# Selecting among crystals of three elements by their band gaps

Using the unnamed code at the PBE+U level, I search 11 crystals of three elements for a band gap of 1.0 eV, with a tolerance of 0.1 eV, calculating one candidate at a time.

Below, the candidates are listed with their mean atomic mass, which is already known.

| candidate | mean atomic mass (u) |
|---|---|
| YAlO3 (cubic perovskite) | 32.78 |
| TiGeO4 (Cmmm) | 30.75 |
| MgTa2O6 (Amm2) | 53.58 |
| LuNiSb (half-Heusler) | 118.47 |
| Mg7ZnSe8 (Cmmm) | 54.21 |
| HfTi3O8 (I-42m) | 37.51 |
| Zn4Te3Se (P-43m) | 90.41 |
| ZrGeO4 (Cmmm) | 37.98 |
| HfGeO4 (Cmmm) | 52.52 |
| PbZrO3 (cubic perovskite) | 69.28 |
| HfTiO4 (P-4m2) | 48.39 |

I guide the selection by a trend seen in earlier results for crystals of three elements: a higher mean atomic mass mostly comes with a smaller band gap. PbZrO3 is calculated first and gives 2.3 eV. The value lies above the target, so I select Zn4Te3Se, with a higher mean atomic mass of 90.41 u. I find 1.0 eV. I therefore take this crystal as the one I was looking for, since its result meets the target within the tolerance. In total I made two runs.